The question is which of 12 aluminium-doped crystals reaches a substitution energy of 4.572 eV, within 0.200 eV. Each candidate is calculated in turn, with r2SCAN in the unnamed code. Earlier calculations give the change in volume per atom of each candidate. The table lists them.

| candidate | crystal structure | defect | change in volume (%) |
|---|---|---|---|
| VB2 | P6/mmm | Al-doped, cell of 24 atoms | 5.64 |
| Ga3InSb2As2 | P3m1 | Al-doped, +1.6% biaxial strain in the (0001) plane, cell of 32 atoms | −0.03 |
| YGaO3 | Pnma | Al-doped, cell of 40 atoms | −0.86 |
| CaZn2Sb2 | P-3m1 | Al-doped, cell of 30 atoms | 0.54 |
| Ti4Si5Ge3 | C2 | Al-doped, cell of 36 atoms | 0.10 |
| WMoSi2Ge2 | Cmmm | Al-doped, cell of 36 atoms | −0.11 |
| Ti3Ta2Si3 | Ama2 | Al-doped, cell of 32 atoms | 0.65 |
| Co2B | I4/mcm | Al-doped, cell of 24 atoms | 4.62 |
| WB3 | R-3m | Al-doped, cell of 32 atoms | 3.52 |
| Mo3Si5Ge | Fmm2 | Al-doped, cell of 27 atoms | 0.56 |
| CaPd5Se | P4/mmm | Al-doped, cell of 28 atoms | −2.18 |
| HgZnTe2 | R3m | Al-doped, cell of 28 atoms | 1.64 |

Among aluminium-doped crystals, a larger change in volume per atom mostly goes with a higher substitution energy, according to earlier results. We use this to choose the next candidate. First candidate: Al-doped HgZnTe2. Its substitution energy comes out at 0.952 eV. This is too low. The next choice is Al-doped VB2, whose change in volume per atom is larger, at 5.64 %. It gives 4.522 eV. This crystal meets the target. The search is complete.